The task is to identify, among 12 crystals of two elements, a crystal whose density equals 6.253 g/cm³ within 0.100 g/cm³. Calculations are performed with PBE in the unnamed plane-wave code for one candidate at a time.

To guide the search, we use the mean atomic mass, which is known for each candidate and is shown below.

| candidate | structure | mean atomic mass (u) |
|---|---|---|
| Sn4F | Pm-3m | 99 |
| VBr3 | ReO3 type | 73 |
| AlGa2 | P-6m2 | 55 |
| Si4C | P-6m2 | 25 |
| BN | Fddd | 12 |
| Si2Ge | P-4n2 | 43 |
| VS | zinc blende | 42 |
| Eu3Te | Cu3Au type | 146 |
| NaF | I4/mmm | 21 |
| CaBe | NiAs type | 25 |
| Ge2Sb3 | P-3m1 | 102 |
| SiGe3 | Im-3m | 61 |

Earlier results for crystals of two elements show that those with a higher mean atomic mass mostly also have a higher density, and this guides the choice of the next candidate.

We begin with NaF, and the calculation gives 2.689 g/cm³. Because the last result is too low, we move to Ge2Sb3, whose mean atomic mass of 102 u is higher. The calculation yields 6.287 g/cm³. The crystal therefore matches the target within the tolerance and is the one the search was looking for.